Which of 10 crystals of space group Imm2 has a formation energy of −0.985 eV/atom, within 0.050 eV/atom? The formation energy is calculated for one candidate at a time with PBE in Quantum ESPRESSO. Earlier calculations provide these values of the volume per atom:

| candidate | volume per atom (Å³) |
|---|---|
| ZrHfTiN3 | 11.240 |
| KLi2AuO2 | 15.936 |
| AlGa3InSb5 | 31.353 |
| ZrWN2 | 11.237 |
| Mg3Se2S | 25.580 |
| LiNO2 | 10.719 |
| Ta5NbN6 | 11.515 |
| In7AsP6 | 26.816 |
| Cd3TeSeS | 30.607 |
| AlIn2As2N | 21.889 |

The choice is guided by earlier results for crystals of space group Imm2. In these, a larger volume per atom mostly comes with a higher formation energy.

AlGa3InSb5 is calculated first. It gives −0.138 eV/atom. Above the target. The search turns to KLi2AuO2, whose volume per atom is 15.936 Å³, a smaller value. Its result is −0.978 eV/atom. The search ends with this crystal, after two runs. Its result is within the tolerance.